The minimum direct gap of crystals of space group R3: a search for a given value

Among 8 crystals of space group R3, a crystal with a minimum direct gap of 2.9 eV, within 0.1 eV, was sought. Candidates were calculated one after another with LDA in GPAW. These calculations were based on structures that had earlier been relaxed with PBEsol.

For all candidates, the mean atomic mass had already been established. It is listed below.

| candidate | mean atomic mass (u) |
|---|---|
| CsCdAs3O6 | 51.46 |
| Al2Se3 | 58.18 |
| KLiTaNbSe6 | 79.37 |
| Al2S3 | 30.03 |
| LiHgAs3O6 | 48.03 |
| HfZn2GeO6 | 47.79 |
| Ru4Si3Ge | 70.15 |
| Al2Te3 | 87.35 |

Earlier results for crystals of space group R3 showed that those with a higher mean atomic mass mostly had a smaller minimum direct gap, and this guided the choice of candidates. First, Al2Te3 was calculated, with a result of 0.6 eV. The value fell short of the target, and HfZn2GeO6, whose mean atomic mass of 47.79 u was lower, was calculated next. It gave 2.9 eV. This crystal met the target within the tolerance, which concluded the search after two runs.